This section follows a search through 15 crystals of three elements for a net spin moment per atom of 0.55 μB, with a tolerance of 0.06 μB, where each candidate was calculated in turn with MS2 in VASP. Before these calculations, all structures were relaxed with PBE. The table below lists the density of states near the Fermi level of each candidate, as known from earlier calculations.

\begin{tabular}{lr}
\hline
candidate & DOS within 0.2 eV of the Fermi level (states/eV per atom) \\
\hline
Mn3FeSb4 (P2/m) & 0.448 \\
NdAlGe (I4\_1md) & 0.865 \\
Mn6GeSn (P4/mmm) & 0.658 \\
Mn2FeIr (Heusler) & 0.597 \\
Al5CoAg2 (P-3m1) & 0.388 \\
NbV2Zn (Ama2) & 0.965 \\
Mn3FeP4 (Pm) & 0.382 \\
Nb2Co3Ag (R-3m) & 1.018 \\
VGeO4 (Cmmm) & 0.218 \\
LaMn2Si2 (I4/mmm) & 0.568 \\
MgCu3O4 (P-43m) & 0.535 \\
Zr2FeB2 (P4/mbm) & 0.186 \\
MnIr3N (Pm-3m) & 0.825 \\
FeCuSe2 (P3m1) & 1.048 \\
Hf3V2N5 (Immm) & 0.302 \\
\hline
\end{tabular}

Earlier results for crystals of three elements show that those with a higher density of states near the Fermi level mostly have a larger net spin moment per atom, and this guided the choice of candidates.

Starting with Hf3V2N5, the calculation yields 0.42 μB. The value is too low, which points to a crystal with a higher density of states near the Fermi level, and Mn3FeP4, whose density of states near the Fermi level is 0.382 states/eV per atom, yields 0.60 μB. The value is close enough to 0.55 μB to identify this crystal as the one sought, after two runs.